Crystals that contain nitrogen: selection by density

Using PBEsol in the unnamed plane-wave code, the density is calculated for candidates from a set of 12 crystals that contain nitrogen, one after another, until one reaches 5.44 g/cm³ within 0.20 g/cm³.

The following table gives the known mean atomic mass of every candidate.

| candidate | structure | mean atomic mass (u) |
|---|---|---|
| BN | Fmm2 | 12.41 |
| TiN | rock salt | 30.94 |
| Ga3AlN4 | Cm | 36.52 |
| H18C8N4O5 | C2 | 7.15 |
| Ti2InN | P6_3/mmc | 56.14 |
| Ga3InN4 | P3m1 | 47.50 |
| Mn3GaN | Pm-3m | 49.71 |
| Zr3N | P6_322 | 71.92 |
| LaN | CsCl type | 76.46 |
| GaN | P6_422 | 41.87 |
| LuN | rock salt | 94.49 |
| GaAlN2 | P-4m2 | 31.18 |

Earlier results for crystals that contain nitrogen show that those with a higher mean atomic mass mostly have a higher density. This guides the choice of candidates. Starting with Ga3InN4, the search obtains a density of 6.38 g/cm³. Because the last result is too high, the search moves to a crystal with a lower mean atomic mass, namely Ga3AlN4 (36.52 u). The result is 5.45 g/cm³. This crystal meets the target of 5.44 g/cm³ within the tolerance, and the search ends after two runs.